The gap between filled and empty levels of arsenic-doped crystals that contain nitrogen and the search for a wanted value

The aim of this search is to find which of 12 arsenic-doped crystals that contain nitrogen has a gap between filled and empty levels of 0.569 eV, within 0.050 eV. The gap between filled and empty levels is calculated with PBEsol in VASP for one candidate at a time.

The following table collects the change in volume per atom of every candidate, taken from earlier calculations.

| candidate | crystal structure | defect | change in volume (%) |
|---|---|---|---|
| InN | wurtzite | As-doped, cell of 36 atoms | 3.443 |
| Cu3N | ReO3 type | As-doped, cell of 32 atoms | 0.605 |
| CuSeCN | R3m | As-doped, cell of 32 atoms | −0.661 |
| Zr2SN2 | P6_3/mmc | As-doped, cell of 30 atoms | 1.057 |
| Ga2InN3 | R3 | As-doped, cell of 24 atoms | 5.856 |
| AlGa3P2N2 | Pm | As-doped, cell of 32 atoms | 0.762 |
| Al3InN4 | P-43m | As-doped, cell of 32 atoms | 4.912 |
| Al2GaInN4 | I-4 | As-doped, cell of 32 atoms | 1.835 |
| Mg3MoN4 | Pmn2_1 | As-doped, cell of 32 atoms | 4.633 |
| Al2GaN3 | P3m1 | As-doped, cell of 24 atoms | 7.422 |
| AlGaIn2N4 | I-4 | As-doped, cell of 32 atoms | 0.057 |
| GaN | wurtzite | As-doped, cell of 36 atoms | 4.259 |

Earlier results suggest a useful rule for arsenic-doped crystals that contain nitrogen: where the change in volume per atom is larger, the gap between filled and empty levels is mostly larger as well. The search followed this rule in choosing candidates. The first calculation is made for As-doped AlGa3P2N2 and gives 0.000 eV. With the result too low, As-doped InN is chosen next for its larger change in volume per atom of 3.443 %. It gives 0.000 eV. The value falls short of the target, and the search therefore moves to a larger change in volume per atom. For As-doped Ga2InN3, with a change in volume per atom of 5.856 %, the result is 0.570 eV. This crystal therefore meets the target of 0.569 eV, and no further candidates need to be examined.